## YInN2 (P4/mmm): determination of the biaxial strain in the (001) plane required for a specified strain normal to the plane

This memo sets out a search for the biaxial strain in the (001) plane giving YInN2 (P4/mmm) a strain normal to the plane of −0.7 % within 0.1 %, using r2SCAN calculations in VASP. Only the settings -2, -1, +1 and +2 % are available for calculation.

We began at −1 %, which gives 0.7 %. Because a crystal that is stretched in a plane usually gets thinner across it, a value that is too high points towards +2 %. That setting is run next and yields −1.3 %. Drawing a straight line through the two most recent results puts the target near +1.1 %. At +1 %, the closest available setting, the result is −0.7 %. The result is within tolerance of the target of −0.7 %, and the search closes here.